# Determination of the strain along [110] under uniaxial stress yielding a specified transverse strain for SiO2 (rutile)

Calculations with PET-MAD-S 1.6 in UPET were used to find the strain along [110] under uniaxial stress at which SiO2 (rutile) attains a transverse strain of -0.117 %, within 0.010 %. No settings other than -2, -1, +1 and +2 % can be used in the calculations.

Initially, a value of 0.092 % was obtained at -1 %. Because a crystal that is stretched in one direction usually shrinks across it, a value that is too high indicates on which side the next setting should lie. Accordingly, +2 % was tried, with a result of -0.159 %. The results at -1 % and +2 % bracket the target. At +1 %, between them, -0.086 % was obtained. The search ended without a suitable setting. The target of -0.117 % lies between the results for the neighbouring settings +1 % and +2 %, but neither is within the tolerance. The closer of the two is +1 %, with -0.086 %, and a straight line between the two results reaches the target at about +1.4 %.

All runs are summarized below in chronological order.

| strain (%) | transverse strain (%) |
|---|---|
| -1 | 0.092 |
| 2 | -0.159 |
| 1 | -0.086 |